## Search for a Young's modulus target among crystals that contain lead

Which of the 8 crystals that contain lead has a Young's modulus of 63.85 GPa, to within 4.00 GPa? Calculations with MACE-MPA-0 in MACE answer this, taking one candidate at a time. Earlier calculations give the following values of volume per atom for the candidates.

```
candidate	volume per atom (Å³)
Sr2SnPbO6 (C2/m)	14.6
Ba2TiPbO6 (P4mm)	15.0
SrGe2PbO6 (Fm-3m)	11.8
FeSiPb (Ima2)	17.3
Si2GePbN4O2 (P1)	14.5
SrSnPb (P6_3/mmc)	34.6
La8Sn5Pb (I-4)	33.7
CdPb2Se3 (P-3m1)	27.8
```

For crystals that contain lead, earlier results indicate that the Young's modulus is mostly lower where the volume per atom is larger. The search uses this as a guide.

Ba2TiPbO6 is calculated first. Its Young's modulus is 152.05 GPa. The value is above the target, which calls for a larger volume per atom. CdPb2Se3, at 27.8 Å³, gives 48.32 GPa. The value is below the target, which calls for a smaller volume per atom. FeSiPb, at 17.3 Å³, gives 88.23 GPa. The closest result, 48.32 GPa, belongs to CdPb2Se3. According to the results and the rule that guided the search, the wanted crystal should have a volume per atom of at least 17.3 Å³ and at most 27.8 Å³. Since no untried candidate lies in this range, the search ends here, after three runs.